Searching crystals of three elements for a target effective electron mass

The aim is to find, among 8 crystals of three elements, one whose effective electron mass is 0.39 mₑ to within 0.06 mₑ. Each candidate is calculated in turn with PBEsol+U, using SIESTA 5.4.2. The geometries come from an earlier relaxation with r2SCAN. For each candidate, the minimum direct gap from earlier calculations is as follows.

\begin{tabular}{lrr}
\hline
candidate & structure & minimum direct gap (eV) \\
\hline
HfTiSe4 & P2\_1/m & 0.66 \\
TiSiO4 & P2 & 3.90 \\
MgTiO3 & R3c & 4.00 \\
HfTiS4 & P2\_1/m & 0.86 \\
GeCO4 & F-43m & 3.36 \\
SiGeO4 & F-43m & 4.39 \\
CoRh2O4 & spinel & 0.76 \\
GeSnO4 & F-43m & 1.83 \\
\hline
\end{tabular}

Past results for crystals of three elements point the way: a larger minimum direct gap has mostly come with a larger effective electron mass, and the choice follows from that. We start with TiSiO4, which gives an effective electron mass of 1.80 mₑ. The value lies above the target, and HfTiSe4, whose minimum direct gap of 0.66 eV is smaller, is tried next. The result is 0.40 mₑ. This is the crystal we were looking for, so the search stops here.